This section seeks, among 14 crystals that contain carbon, a crystal whose density equals 11.3 g/cm³ to within 0.4 g/cm³, with each candidate calculated in turn using PET-MAD-S 1.6 as implemented in UPET. Each candidate's mean atomic mass is available beforehand and is given in the following table.

```
candidate           mean atomic mass (u)
Ti3Al2WC2 (P3m1)                   50.68
NbVCN (P3m1)                       42.47
Mg3BeC2 (Pn-3m)                    17.66
Ta2CN (Imm2)                       96.98
ZrTa4C5 (C2/m)                     87.51
ZrHf3C4 (Cmmm)                     84.34
Ti5C2N3 (I4/mmm)                   30.54
PbC5 (P3m1)                        44.54
Ta3AlC2 (P6_3/mmc)                 98.98
Nb6AlSiC4 (P-6m2)                  55.05
Ti3MoSi2C6 (C2)                    30.65
ZrTa3C2 (C2/m)                    109.68
Cr2CO (P-6m2)                      33.00
Ta2WMoCN (P2/m)                   111.28
```

Earlier results for crystals that contain carbon show that those with a higher mean atomic mass mostly have a higher density, and this trend guides the choice of candidates.

Starting with Ta2CN, the calculation gives a density of 14.5 g/cm³. Because the value exceeds the target, ZrHf3C4 is tried next, since its mean atomic mass of 84.34 u is lower. It returns 11.1 g/cm³. This is accordingly the crystal that the search set out to find.